At which strain along [0001] under uniaxial stress does the transverse strain of CdPbSeS (R3m) reach 0.299 %, within 0.070 %? To answer this, calculations with PBE in GPAW are run at several settings. Runs can be made at -2, -1, +1 and +2 %, but not at values in between or beyond these.

We begin at -2 %, where the calculation yields 0.680 %.
The result up to this point is too high. It is known that a crystal that is stretched in one direction usually shrinks across it, so the setting has to be shifted accordingly, and with -1 % the calculation gives 0.338 %.
With this result inside the tolerance, the search stops, having taken two runs in total.